Which of 12 crystals that contain arsenic has a minimum direct gap of 1.08 eV, within 0.07 eV? The minimum direct gap is calculated with r2SCAN in VASP, one candidate at a time. All structures come from an earlier relaxation with PBEsol.

For each candidate, the mean atomic mass is already available:

| candidate | structure | mean atomic mass (u) |
|---|---|---|
| Al4Ga3As2P5 | R3m | 44 |
| Al2Ga2SbAs3 | Amm2 | 67 |
| GaIn3As2P2 | Pmm2 | 78 |
| Al2SbAs | P-4m2 | 63 |
| AuAsF4 | Cmmm | 58 |
| Al4Ga4SbAs7 | Pm | 65 |
| BiAsO4 | I4_1/a | 58 |
| SrMg2As2 | P-3m1 | 57 |
| Al3In2As5 | R3m | 69 |
| AlIn4AsP4 | Imm2 | 69 |
| B3BiAs2 | P3m1 | 65 |
| Li3AsO4 | I4/mmm | 20 |

The search is guided by a trend seen in earlier results for crystals that contain arsenic: where the mean atomic mass is higher, the minimum direct gap is mostly smaller.

The search starts with AuAsF4, which gives 1.32 eV.

To lower the result, a crystal with a higher mean atomic mass is taken: Al2SbAs (63 u). Its result is 1.07 eV.

This crystal meets the target of 1.08 eV within the tolerance and is the one that was looked for.